Setting the lattice parameter c of BaBr2 (Pnma) through the pressure

The question is at which pressure the lattice parameter c of BaBr2 (Pnma) reaches 9.755 Å, within 0.030 Å. It is answered by calculations with PBEsol in VASP. At settings other than 0, 2, 4 and 8 GPa, no runs could be done.

The first run, at 0 GPa, gives 9.831 Å. The current result is too high, and pressure usually shortens the lattice parameters. This fixes the side on which the next setting is chosen. At 2 GPa the calculation gives 9.691 Å. Between the adjacent settings 0 GPa and 2 GPa the result passes the target of 9.755 Å without either value lying within the tolerance. The nearest result is that of 2 GPa, 9.691 Å. Interpolating linearly, the target would be reached at about 1.1 GPa.